## Finding the biaxial strain in the (001) plane that gives PbCO3 (Pnma) a chosen density

This section finds the biaxial strain in the (001) plane at which PbCO3 (Pnma) has a density of 6.184 g/cm³, within 0.008 g/cm³. The runs use PBE in VASP 6.6.1. The calculations cover only the settings -1, 0, +1 and +2 %.

The first run, at 0 %, gives 6.296 g/cm³. So far the value is too high. It is known that stretching a crystal usually lowers its density. The search therefore moves to +1 %, which gives 6.239 g/cm³. A straight line through the last two points crosses the target at about +2.0 %. The run at +2 %, the nearest setting, gives 6.183 g/cm³. The result is close enough to the target. The search took three runs.

The following table gives every run in this section, in the order in which it was carried out.

```
strain (%)  density (g/cm³)
0                     6.296
1                     6.239
2                     6.183
```